### Identifying a crystal with the required ionisation energy among films that contain germanium

The aim is to identify which of 15 films that contain germanium has an ionisation energy of 8.208 eV, within 0.100 eV. The ionisation energy is calculated for one candidate at a time, using PBEsol in VASP 6.6.1. Prior to these calculations, all structures were relaxed with PBE. The following table gives the band gap of each candidate, taken from previous calculations.

```
candidate	crystal structure	film	band gap (eV)
GeSn2Te2Se(11-20)	P3m1	4.3 Å	0.90
Si3Ge2Sn(100)	Imm2	4.1 Å, H-capped	1.46
SiGe2C(11-20)	P3m1	7.2 Å	0.17
GeSn(110)	zinc blende	6.6 Å, H-capped	0.82
SiGe(11-20)	P-3m1	9.9 Å, H-capped	1.04
ZnGeP2(110)	I-42d	7.8 Å	0.67
Si3Ge(001)	P2/m	13.5 Å, H-capped	0.60
GeSnO4(010)	Cmmm	13.3 Å	0.80
SiGe2Sn(110)	I-42d	6.3 Å, H-capped	1.17
Ge2TeS(010)	Cm	6.0 Å	0.79
MgGeO3(001)	C2/c	10.3 Å	2.02
GeTe(001)	Pnma	4.3 Å	0.59
GeO2(0001)	P3_221	7.7 Å	2.49
Si2GeSn(11-20)	R3m	4.1 Å, H-capped	1.88
Li4SiGeS6(010)	Cm	11.8 Å	2.37
```

Previous calculations on films that contain germanium show a tendency for the ionisation energy to be higher when the band gap is larger. This tendency informs the choice of the next candidate.

The first candidate is Si2GeSn(11-20), whose ionisation energy comes out as 5.030 eV. Since the result falls short of the target, the next candidate should have a larger band gap. Li4SiGeS6(010), at 2.37 eV, is selected and yields 5.962 eV. This is too low, so a crystal with a larger band gap is chosen next: GeO2(0001), with a band gap of 2.49 eV. It gives 8.251 eV. This is the crystal that was sought, and the search concludes here.